The aim is to find, among 8 crystals of space group Pm, a crystal whose minimum direct gap is 2.62 eV within 0.07 eV. We use BLYP in Quantum ESPRESSO and calculate one candidate at a time. Before these calculations, all structures had been relaxed with r2SCAN. For guidance, the table below gives the known mean atomic mass of each candidate.

| candidate | mean atomic mass (u) |
|---|---|
| K2GeSnCl6 | 48.2 |
| Al2Ga2SbP3 | 51.0 |
| ZrWO5 | 50.7 |
| Al2Ga2SbAs3 | 67.5 |
| K2GeSnI6 | 103.1 |
| La2In2N3F3 | 60.6 |
| La2Y2N3F3 | 55.5 |
| SiGe5N8 | 35.9 |

Among crystals of space group Pm, a higher mean atomic mass has in earlier results mostly gone with a smaller minimum direct gap, and we use this to pick the next candidate.

First we calculate Al2Ga2SbAs3 and obtain 0.60 eV.

We need a higher value, so we choose SiGe5N8 with its lower mean atomic mass of 35.9 u. It gives 2.60 eV.

This crystal meets the target of 2.62 eV, so the search stops after two runs.